The aim is to identify, among 10 crystals of space group C2/m that contain tin, a crystal whose band gap is 0.359 eV within 0.070 eV. Calculations with PBE in CP2K 2026.2 are performed on one candidate at a time.

The mean nearest-neighbour distances of the candidates are known from previous calculations and are given below.

```
candidate	mean nearest-neighbour distance (Å)
NaSn2BiO6	2.0848
Ni3Sn4	2.6327
Si3Sn	2.4197
Ni3Ag2Sn2	2.6122
Sn4SeS3	2.9510
Sr2HfSnO6	2.1665
Sr2SnPbO6	2.2053
Ca2SnPbO6	2.1654
Ba2SnPbO6	2.2556
ZrHf2SnS8	2.5653
```

The choice of candidates rests on earlier findings for crystals of space group C2/m that contain tin, according to which their mean nearest-neighbour distances and band gaps mostly vary in opposite directions.

The first calculation concerns Sn4SeS3 and yields a band gap of 0.000 eV. This result is too low, so a crystal with a smaller mean nearest-neighbour distance is taken next: Ni3Sn4, whose mean nearest-neighbour distance is 2.6327 Å. It gives 0.000 eV. The value lies below the target. The next candidate is therefore ZrHf2SnS8, with a smaller mean nearest-neighbour distance of 2.5653 Å, and its calculation yields 0.000 eV. As the result is too low, Si3Sn is chosen next, its mean nearest-neighbour distance of 2.4197 Å being smaller. It produces 0.360 eV. This crystal thus satisfies the condition of the search, which ends here.